For ZnSnAs2 (I-42d), the pressure is varied until the mean nearest-neighbour distance comes within 0.004 Å of 2.457 Å. All runs use PBE in VASP. No setting other than 0, 1.5, 3 and 6 GPa is open for a run.

The first calculation is done at 0 GPa. It gives 2.538 Å. The value so far is too high. It is known that pressure usually brings the atoms closer together. The next setting is therefore 3 GPa. It gives 2.494 Å.

The next setting comes from a straight line through the last two runs, which gives about 5.5 GPa. The nearest available choice is 6 GPa. The run there gives 2.458 Å. This is within the tolerance of the target. The search ends.